## A scan over the strain along [010] under uniaxial stress to reach a wanted mean nearest-neighbour distance for Ti2NClF2 (Pmmm)

For Ti2NClF2 (Pmmm), we look for the strain along [010] under uniaxial stress at which the mean nearest-neighbour distance comes to 2.0677 Å within 0.0010 Å. All runs use PET-OMAD-S and are done in UPET 0.3.1. Runs can be done at -3, -2, -1 and 0 %, but not at any setting in between or beyond.

The search begins at −2 %, with a result of 2.0479 Å. So far the value is too low. Since stretching a crystal usually moves its atoms apart, the next setting to try is −1 %, which gives 2.0571 Å. A straight line through the last two runs reaches the target at about +0.2 %. The nearest available setting is 0 %, which gives 2.0672 Å. That falls close enough to 2.0677 Å, and the search is done.